Searching crystals of space group P3m1 for a chosen density

Which of 12 crystals of space group P3m1 has a density of 5.5 g/cm³, within 0.2 g/cm³? To answer this, we calculate the density with SCAN in VASP 6.6.1, one candidate at a time.

For each candidate we already know the mean atomic mass, as the following table shows.

| candidate | mean atomic mass (u) |
|---|---|
| Ga2In2As3P | 78 |
| GePb2C | 125 |
| MgCd2AsP | 71 |
| Al2BP3 | 26 |
| Hg3Se2S | 132 |
| GaInN2 | 53 |
| Si3Ge2C | 40 |
| Cd3Se2S | 88 |
| AlInP2 | 51 |
| Zn3Se2S | 64 |
| Si2Ge5Sn | 67 |
| Cr4MoAs4C | 62 |

In earlier results for crystals of space group P3m1, the mean atomic mass and the density have mostly risen together, so that a higher mean atomic mass usually means a higher density. We follow this pattern when choosing the next candidate.

1. For the first candidate, Ga2In2As3P, the density is 5.2 g/cm³.
2. Below the target: a higher mean atomic mass is needed, and Cd3Se2S, at 88 u, gives 5.3 g/cm³.

Since the result lies within the tolerance of the target, this is the crystal we were searching for.